Finding the pressure that gives ScInO3 (R3c) the wanted static permittivity

Task: find the pressure at which the static permittivity of ScInO3 (R3c) reaches 14.72, within 0.10. Calculations use PBEsol in VASP. Runs are possible at 0, 3, 6, 9 and 12 GPa only.

We begin at 0 GPa and get 16.50. The first run used a setting at the end of the range. Its result was too high. Only settings on one side remain. The next run uses 6 GPa. It gives 15.18. A straight line through the last two runs reaches the target at about 8.1 GPa. The nearest available setting is 9 GPa. It gives 14.68. That meets the target of 14.72 within the tolerance. No further runs are needed.